## Matching a target band gap within crystals of space group Ibam that contain sulfur

Which of 11 crystals of space group Ibam that contain sulfur reaches a band gap of 0.750 eV within 0.070 eV? We answer this by calculating each candidate in turn with PBEsol in VASP.

The known mean atomic mass of all candidates appears in the table below.

```
candidate   mean atomic mass (u)
CuAg3S2                       75
Cs2MnS2                       77
Tl2Cu2SnS4                    87
Na2CdS2                       45
Tl2Au2SnS4                   117
Tl2Ag2SnS4                    97
Cs2CoS2                       78
Na2ZnS2                       35
Li2Tl2SnS4                    74
Cs2CrS2                       76
InAg3S2                       84
```

Earlier results for crystals of space group Ibam that contain sulfur show that those with a higher mean atomic mass mostly have a smaller band gap. This guides the choice of candidates.

Our first calculation, on Tl2Cu2SnS4, returns 0.000 eV.

Too low. The next candidate, Li2Tl2SnS4, has a lower mean atomic mass (74 u) and yields 1.709 eV.

The result exceeds the target. We therefore pick InAg3S2, whose mean atomic mass is higher at 84 u, and obtain 0.450 eV.

A linear estimate from the last two results suggests a mean atomic mass of about 82 u. Among those left, Cs2CoS2 is nearest, at 78 u. Its result is 0.000 eV.

The rule of thumb fails for Cs2CoS2, whose result moves away from the target, showing that the mean atomic mass does not settle everything. The search proceeds. Since the value lies below the target, we choose a lower mean atomic mass and calculate CuAg3S2 (75 u), which gives 0.721 eV.

That matches the target of 0.750 eV, and the search stops after five runs.